**Locating, among crystals that contain gallium, a crystal of given bulk modulus**

Among 14 crystals that contain gallium, I looked for one with a bulk modulus of 39.58 GPa within 6.00 GPa, calculating the bulk modulus with PET-OMAD-S in UPET 0.3.1 for one candidate at a time. Table 1 lists the formation energy of each candidate, taken from earlier calculations.

| candidate | structure | formation energy (eV/atom) |
|---|---|---|
| AlGa3InN5 | R3m | -0.61 |
| Al2GaSb2N | Imm2 | -0.20 |
| Ga5AsP2N2 | R3m | -0.20 |
| GaAl3N4 | Pm | -1.27 |
| GaSb3As3P | Pmm2 | 0.00 |
| AlGa3Bi4 | P-43m | 0.07 |
| BaMgGa3 | I-4m2 | -0.40 |
| Ti3GaC2 | P6_3/mmc | -0.89 |
| Al3Ga2In2As7 | I-4m2 | -0.32 |
| Sc3Al2GaN6 | R3 | -1.41 |
| Al2GaIn3As6 | P3m1 | -0.27 |
| Ga3InSbP3 | Pmm2 | -0.24 |
| YScAl2Ga4N8 | I-4m2 | -0.98 |
| Al3GaIr4 | Im-3m | -0.79 |

For crystals that contain gallium, previous results indicate that the bulk modulus is mostly lower when the formation energy is higher. This guided my selection. The first candidate was Al3Ga2In2As7, for which I obtained a bulk modulus of 62.12 GPa. That is too high. Moving to a higher formation energy, I calculated Al2GaSb2N, whose formation energy is -0.20 eV/atom, and found 69.37 GPa. With Al2GaSb2N, the value went the wrong way, despite the rule of thumb. I conclude that the formation energy is not all that counts, and I continued with the remaining candidates. With the result too high, I selected GaSb3As3P, which has a higher formation energy of 0.00 eV/atom. It yielded 47.68 GPa. A linear estimate from the last two results places the target near a formation energy of 0.07 eV/atom. The nearest remaining candidate is AlGa3Bi4, with 0.07 eV/atom, which gave 39.76 GPa. This matches the target of 39.58 GPa within the tolerance, so the search ended here after four runs.